Setting the mean nearest-neighbour distance of ScAlIn2N4 (Cm) through the strain along [100] under uniaxial stress

We want to know at which strain along [100] under uniaxial stress the mean nearest-neighbour distance of ScAlIn2N4 (Cm) comes to 2.020 Å, give or take 0.001 Å. The calculations were done with PET-OMat-S in UPET. Keep in mind that we can run it at -2, -1, 0, +1 and +2 %, and at no other setting.

The first run, at +1 %, gave 2.029 Å. The value so far is too high. Since stretching a crystal usually moves its atoms apart, the next setting belongs on the side that corrects this, so I tried -1 %, which gives 2.023 Å. A straight line through the last two runs reaches the target at about -2.0 %. The nearest setting available is -2 %, which gave 2.020 Å. This result is close enough to 2.020 Å, so no further runs are needed. The search took three runs in total.